**Ba3CaRu2O9 (P-3m1) and the biaxial strain in the (11-20) plane needed for a target density**

We look for the biaxial strain in the (11-20) plane that brings the density of Ba3CaRu2O9 (P-3m1) to 6.589 g/cm³, within 0.020 g/cm³, using PET-OMAD-S calculations in UPET. Only the settings -2, -1, 0, +1 and +2 % are available for calculation.

The first run, at +1 %, gives 6.444 g/cm³. The current value is too low. It is known that stretching a crystal usually lowers its density, so the search shifts to −1 % and finds 6.596 g/cm³. This one is within the tolerance, and the search finishes.